### Matching a target volume per atom in P (Cmce) through the biaxial strain in the (010) plane

Here the goal is a volume per atom of 16.831 Å³ for P (Cmce), within 0.030 Å³, and the setting to vary is biaxial strain in the (010) plane. All runs use LDA in SIESTA. Runs were only possible at -0.5, 0, +0.5 and +1 %, so the answer is limited to those points.

At −0.5 %, the first calculation comes out at 16.776 Å³. So far the result is too low, and stretching a crystal usually gives it more volume. That points to +0.5 %, and running it gave 17.064 Å³.

With the target bracketed by −0.5 % and +0.5 %, a run at 0 % follows, giving 16.917 Å³. Since −0.5 % and 0 % are adjacent settings and their results straddle 16.831 Å³ without either landing within tolerance, there is nothing more to try. The nearest is −0.5 %, giving 16.776 Å³. Drawing a straight line between the two gives about −0.30 %.

Below is each run mentioned above, listed in the order it was made.

| strain (%) | volume per atom (Å³) |
|---|---|
| −0.5 | 16.776 |
| 0.5 | 17.064 |
| 0 | 16.917 |